This search looks through 12 crystals that contain arsenic for an estimated Vickers hardness of 5.53 GPa, within 0.10 GPa. I ran PET-OMAD-S+D3(BJ) calculations in UPET for one candidate after another.

The table below gives the bulk modulus of each candidate, taken from earlier calculations.

| candidate | bulk modulus (GPa) |
|---|---|
| Ga5As2P3 (Imm2) | 78.1 |
| Al3GaSb2As2 (Pm) | 62.0 |
| Al5AsP4 (R3m) | 84.1 |
| In3AsP2 (Imm2) | 65.6 |
| AlGa2As3 (I-4m2) | 70.1 |
| In3SbAsP (Imm2) | 56.6 |
| Al2AsP (R3m) | 79.8 |
| AlIn4As5 (R3m) | 61.7 |
| Al4B4SbAsP6 (Imm2) | 106.2 |
| Ga4In4AsP7 (Pm) | 74.3 |
| Al3Ga2In5As10 (Pm) | 64.0 |
| Ga4InSb3As2 (I-4m2) | 56.4 |

I guide the choice by a trend seen in earlier results for crystals that contain arsenic: those with a higher bulk modulus mostly have a higher estimated Vickers hardness. I began with Al3GaSb2As2, whose estimated Vickers hardness I calculated as 4.78 GPa. To bring the value up, I picked AlGa2As3, with a higher bulk modulus (70.1 GPa), and got 5.59 GPa. This is the crystal the search was meant to find, and no further candidates need checking.